# Tuning RbZnF3 (cubic perovskite) to a target volume per atom by way of the biaxial strain in the (110) plane

For RbZnF3 (cubic perovskite), the biaxial strain in the (110) plane is varied until the volume per atom is 13.7 Å³ within 0.1 Å³. Each run is a PET-OMAD-S calculation in UPET 0.3.1. We can run at -1, 0, +1 and +2 %, nothing in between.

At 0 % the result is 13.9 Å³.
Current result too high, and stretching a crystal usually gives it more volume, so the search moves to -1 %. Result: 13.7 Å³.
This is within the tolerance, so the search ends.